At which strain along [010] under uniaxial stress does the volume per atom of HgSnTeSe (Pmm2) reach 28.013 Å³, within 0.020 Å³? Calculations with PBE+D3(BJ) in VASP answer this. The choice is limited to 0, +1.5, +3 and +4.5 %, since these are the only settings at which runs can be made.

A first run is made at 0 %. It gives 27.639 Å³. It is known that stretching a crystal usually gives it more volume. As the value obtained so far is too low, the search moves to +3 %, and the result there is 27.890 Å³. Drawing a straight line through the two latest points puts the target at roughly +4.5 %. At +4.5 %, the nearest available setting, the result is 28.017 Å³. The target, 28.013 Å³, is reached within the tolerance, so the search ends.

The following table records each of these runs in sequence, from the first to the last.

```
strain (%)  volume per atom (Å³)
0                         27.639
3                         27.890
4.5                       28.017
```